Calculations with PBE, run in VASP, are used to locate the thickness of a film with (110) faces at which the surface energy of HfSi2 (Cmcm) comes to 1.880 J/m², with a tolerance of 0.005 J/m². Calculations are available at 3.6, 7.1, 10.7 and 14.3 Å and at no other settings.

The first run, at 14.3 Å, gives 1.825 J/m². Too low a value from the first run, made at the end of the available range, leaves only one direction open. The next run therefore uses 10.7 Å and gives 1.840 J/m². The last step went in the right direction but not far enough, so the next run goes further, to 7.1 Å. It gives 1.882 J/m². That is close enough to the target of 1.880 J/m², so no further run is needed.